Among 12 crystals that contain cadmium, one is sought whose longitudinal speed of sound equals 3.585 km/s to within 0.040 km/s. Calculations with Stillinger-Weber in LAMMPS are made for a single candidate at a time. The mean atomic mass is already known for every candidate and is listed below.

| candidate | structure | mean atomic mass (u) |
|---|---|---|
| Zn3Cd3Te4Se2 | Pm | 100.14 |
| Cd2Hg3Te4Se | C2 | 141.60 |
| HgCdTe2 | Cm | 142.05 |
| CdHg3Te3Se | Pmm2 | 146.99 |
| CdHgS2 | Cm | 94.28 |
| CdHgTeS | Pmm2 | 118.16 |
| ZnCdTe2 | R3m | 108.25 |
| ZnCd9Hg2S12 | Cm | 77.62 |
| Cd5HgSe4S2 | P3m1 | 95.22 |
| Cd3HgTe3S | R3m | 119.08 |
| Cd4Te3Se | P-4m2 | 113.93 |
| Zn3Cd3Te4S2 | Pm | 92.32 |

The choice is guided by earlier results for crystals that contain cadmium, in which a higher mean atomic mass usually accompanies a lower longitudinal speed of sound. HgCdTe2 is taken first, and its longitudinal speed of sound is 3.058 km/s. The result lies below the target. The next choice, Cd3HgTe3S, has a lower mean atomic mass of 119.08 u and gives 3.453 km/s. Linear estimate from the last two results: mean atomic mass about 111.40 u. Closest remaining candidate: Cd4Te3Se, at 113.93 u. Result: 3.565 km/s. This is the crystal that was sought, and the search ends here.